**Finding the biaxial strain in the (010) plane that gives Fe2NiPt (Cmmm) a desired density**

We next determine the biaxial strain in the (010) plane that gives Fe2NiPt (Cmmm) a density of 12.56 g/cm³, within 0.02 g/cm³, through a series of PBEsol calculations in VASP 6.6.1. Runs are available at -3, -2, -1 and 0 % and at no other settings.

A first run at 0 % returns 12.42 g/cm³.

The value so far is too low. Since stretching a crystal usually lowers its density, the next run moved to -1 %, which gave 12.56 g/cm³. The result falls within the tolerance, so this setting is the one we keep.